Target: a minimum direct gap of 2.232 eV ± 0.007 eV for AgCl (rock salt). The setting varied is thickness of a film with (001) faces, and each run is a PBEsol calculation in SIESTA 5.4.2. The available settings are limited to 5.4, 10.9, 16.3 and 21.8 Å.

The search begins at 10.9 Å, which yields 2.174 eV. Too low so far. To establish the direction, a second point is taken at 5.4 Å, which yields 2.134 eV. As the step went in the wrong direction, 16.3 Å is tried instead, with a result of 2.236 eV. The result falls within the tolerance, which completes the search.